Search among crystals that contain bismuth by volume per atom

Which of 9 crystals that contain bismuth has a volume per atom of 17.774 Å³, within 0.900 Å³? The volume per atom is calculated for one candidate at a time with AM05 in SIESTA 5.4.2.

The mean atomic mass, already known, is listed for each candidate below.

```json
[
  {"candidate": "MgTiBi2O6 (R3)", "mean atomic mass (u)": 58.61},
  {"candidate": "GaIn3Bi3As (Pmm2)", "mean atomic mass (u)": 139.51},
  {"candidate": "ScAlBi2O6 (P-6m2)", "mean atomic mass (u)": 58.59},
  {"candidate": "NbPb2BiO6 (Amm2)", "mean atomic mass (u)": 81.23},
  {"candidate": "Sc2AlBiO6 (R-3)", "mean atomic mass (u)": 42.19},
  {"candidate": "Li3LaBiP (P3m1)", "mean atomic mass (u)": 66.61},
  {"candidate": "Bi3Sb (Cm)", "mean atomic mass (u)": 187.17},
  {"candidate": "BiSb (rock salt)", "mean atomic mass (u)": 165.37},
  {"candidate": "Cu3Ag3Bi2 (Pmm2)", "mean atomic mass (u)": 116.53}
]
```

In earlier results for crystals that contain bismuth, those with a higher mean atomic mass were mostly the ones with a larger volume per atom. This is used to pick the next candidate. For ScAlBi2O6, the first candidate, the result is 13.920 Å³. With the value below the target, NbPb2BiO6 is tried next for its higher mean atomic mass of 81.23 u. The result is 17.340 Å³. That is close enough to 17.774 Å³, so the search stops after two runs.